Tuning the mean nearest-neighbour distance of K3Au3Sb2 (R-3m) through the share of K replaced by Na

Calculations with PET-MAD-S 1.6 in UPET are used to find the share of K replaced by Na at which K3Au3Sb2 (R-3m) has a mean nearest-neighbour distance of 3.0299 Å, to within 0.0050 Å. At settings other than 0, 33.3, 66.7 and 100 %, no runs could be done.

The search begins at 33.3 %, and the result there is 3.0159 Å. Too low so far, and with only one run the direction is not known. A second run at 66.7 % gives 2.9329 Å.

The last step led away from the target. Switching to the other side at 0 % gives 3.0396 Å. The search ended without a match. Between the adjacent settings 0 % and 33.3 % the result passes 3.0299 Å, but neither setting is within the tolerance. The best is 0 %, with 3.0396 Å, and a straight line between the two points reaches the target at about 14 %.